## A search of crystals that contain aluminium for a given Debye temperature

Which of 10 crystals that contain aluminium has a Debye temperature of 317.3 K, within 20.0 K? The Debye temperature is calculated for one candidate at a time with r2SCAN in the unnamed plane-wave code.

Known values of the mean atomic mass for the candidates are as follows.

```
candidate	structure	mean atomic mass (u)
AlCo2Mo	P4/mmm	60
AlIn	R-3m	71
Al2Ga2Sb2PN	P2	60
V2AlFe3	P4/mmm	49
Al3NiCu	P3m1	41
GaAlN2	P4/mmm	31
Al3Ag	I4/mmm	47
Ti3Al2WC2	P3m1	51
Al2NiRh	P4/mmm	54
ScAl2InN4	P4/mmm	34
```

In earlier results for crystals that contain aluminium, those with a higher mean atomic mass mostly had a lower Debye temperature. This trend is used to decide which candidate to try next. We start with V2AlFe3. Its Debye temperature comes out as 604.4 K. The result lies above the target, which points to a higher mean atomic mass. The next candidate is Al2Ga2Sb2PN, with 60 u, and it gives 327.2 K. That is within the tolerance, so this is the crystal the search was meant to find.